## Locating the biaxial strain in the (001) plane at which Al3SbAs2 (Imm2) attains a prescribed band gap

Calculations with PBEsol in VASP are used to determine the biaxial strain in the (001) plane at which Al3SbAs2 (Imm2) attains a band gap of 0.908 eV, to within 0.010 eV. The search is confined to the settings -2, -1, 0, +1 and +2 %, since these are the only ones at which a run can be made.

Starting at 0 %, one obtains 0.955 eV. Being too high, this calls for a change of setting, but its direction cannot be told from one run. A second run at −1 % gives 0.906 eV. This lies within the tolerance, and the search ends here. Interpolating between the runs, one would reach exactly 0.908 eV at about −0.96 %.